Which biaxial strain in the (010) plane gives LiTiCrO4 (Imma) a density of 3.68 g/cm³, within 0.01 g/cm³? Runs with rigid-ion Morse in LAMMPS 22 Jul 2025 settle it. The available settings are 0, +0.8, +1.6 and +2.4 %, and no others can be run.

The first run, at +0.8 %, gives 3.77 g/cm³.

The value so far is too high. Since stretching a crystal usually lowers its density, the next setting is +1.6 %. It gives 3.73 g/cm³.

The last two results, joined by a straight line, hit the target at about +2.60 %. A run at +2.4 %, the nearest setting, gives 3.68 g/cm³.

This is within the tolerance of the target, so the search ends.